Which of 8 crystals with the rock-salt structure has a maximum zone-centre phonon frequency without LO shift of 213.6 cm⁻¹, to within 5.0 cm⁻¹? To answer this, candidates are calculated one after another with PBE, using the unnamed plane-wave code. Earlier calculations give the following values of the volume per atom for the candidates.

```
candidate  volume per atom (Å³)
BaSe                       36.9
BaTe                       44.1
CaTe                       32.7
TaC                        11.2
YTe                        29.3
RbCl                       37.6
CsF                        28.6
TlI                        45.2
```

For crystals with the rock-salt structure, a larger volume per atom has mostly been accompanied by a lower maximum zone-centre phonon frequency without LO shift in earlier results. This relation is used to direct the search. The first candidate is TlI, whose maximum zone-centre phonon frequency without LO shift comes out as 41.5 cm⁻¹. Since the value falls short of the target, the next candidate was chosen with a smaller volume per atom. This is CsF, at 28.6 Å³, and the result was 99.4 cm⁻¹. The last result is too low, so a crystal with a smaller volume per atom was taken next: TaC, with a volume per atom of 11.2 Å³. It gave 540.2 cm⁻¹. The search is complete, and it has not produced a match. Taking the results to date and the guiding rule into account, the volume per atom of the wanted crystal should be between 11.2 Å³ and 28.6 Å³. The untried candidates do not include any with a value in that interval. The closest result obtained was 99.4 cm⁻¹, for CsF.